Biaxial strain in the (001) plane as a handle on the strain normal to the plane of Si13Ge3 (Cm)

In this exercise, the biaxial strain in the (001) plane is varied until the strain normal to the plane of Si13Ge3 (Cm) lies within 0.1 % of 0.5 %. The strain normal to the plane is calculated with PBE in GPAW. For this exercise, the available settings are limited to -1.6, -0.8, +0.8 and +1.6 %.

At +0.8 %, the first run gives -0.5 %. So far the result is too low, and it is known that a crystal that is stretched in a plane usually gets thinner across it. The search therefore continues with -0.8 % and obtains 0.5 %. This result lies within the tolerance, and the search ends here.